For Al2Ru (Fddd), find the biaxial strain in the (001) plane that gives a band gap of 0.70 eV, within 0.01 eV. Method HSE06, program unnamed. Only -2, -1, 0, +1 and +2 % are available as settings.

The first setting, +1 %, gives 0.64 eV. Too low, and the direction is not yet known, so a second run at 0 %: 0.59 eV.

A straight line through the last two results points to about +2.2 %. +2 % is the nearest setting and gives 0.69 eV. +2 % meets the target: 0.69 eV, against 0.70 eV, after three runs.

Below is every run from this text, in run order.

```
strain (%)	band gap (eV)
1	0.64
0	0.59
2	0.69
```